Crystals of three elements screened by volume per atom

Target: a volume per atom of 35.488 Å³ ± 1.000 Å³. Candidates: 14 crystals of three elements. Method: MACE-MPA-0+D3(BJ), MACE 0.3.16, one candidate per run.

The mean atomic mass of each candidate is already known and is listed below.

| candidate | structure | mean atomic mass (u) |
|---|---|---|
| Ge3SnO8 | C2/m | 39 |
| AlGaSe3 | R32 | 67 |
| Zr3Si3N8 | R3 | 34 |
| LuNbO4 | P2/c | 55 |
| Sc2Ge2O7 | C2/m | 32 |
| NbFeSb | half-Heusler | 90 |
| Cu2GeSe3 | Cc | 73 |
| YScO3 | R3c | 36 |
| CdHg4Te5 | I-4m2 | 155 |
| Ga2SbP | P-4m2 | 73 |
| CsPbCl3 | cubic perovskite | 89 |
| YTa3O9 | Pnma | 60 |
| CdHgS2 | Cm | 94 |
| MoTeS | Cm | 85 |

The choice is guided by earlier results for crystals of three elements: in most of them, a higher mean atomic mass is accompanied by a larger volume per atom. First to be calculated is NbFeSb, with 16.728 Å³. The result falls short of the target. The next candidate therefore has a higher mean atomic mass: CdHg4Te5 (155 u), which gives 35.324 Å³. This crystal meets the target of 35.488 Å³, which concludes the search after two runs.